This report covers a search among 12 crystals of space group R3 for a longitudinal speed of sound of 5.405 km/s within 0.100 km/s. Each candidate is calculated separately with MACE-MPA-0 in MACE 0.3.16.

The mean nearest-neighbour distance of each candidate is known from earlier calculations and is listed below.

```
candidate,mean nearest-neighbour distance (Å)
Al2GaInS6,2.410
PdPt3BiSb7,2.720
Al3InS6,2.412
LiAgIr2O6,2.005
KNaSb2O6,2.109
Mg2HfSiO6,1.896
LiAgBi2O6,2.145
TiRu2BiO6,2.040
NaLiIr2O6,1.989
LuYSc2O6,2.142
Rh3IrSb4Se4,2.584
MgCdGe2O6,1.951
```

Earlier results for crystals of space group R3 show that those with a larger mean nearest-neighbour distance mostly have a lower longitudinal speed of sound. This guides the choice of candidates. The search begins with LiAgBi2O6, for which the result is 4.047 km/s. The value falls short of the target. Next is Mg2HfSiO6, which has a smaller mean nearest-neighbour distance (1.896 Å). Result: 6.831 km/s. A straight line through the two latest points meets the target near a mean nearest-neighbour distance of 2.024 Å, so TiRu2BiO6 (2.040 Å) is chosen. Result: 5.260 km/s. By a linear estimate the target corresponds to a mean nearest-neighbour distance of about 2.027 Å. The nearest remaining candidate, LiAgIr2O6 (2.005 Å), gives 5.072 km/s. LiAgIr2O6 deviates from the expected trend: its value moved away from the target. Mean nearest-neighbour distance alone does not determine the outcome. Continuing. Since the result is below target, MgCdGe2O6 is chosen for its smaller mean nearest-neighbour distance of 1.951 Å. It gives 6.649 km/s. A straight line through the last two results puts the target at a mean nearest-neighbour distance of about 1.994 Å. Of the remaining candidates, NaLiIr2O6 (1.989 Å) is nearest. It gives 5.409 km/s. This crystal meets the target, and no further candidates need to be checked.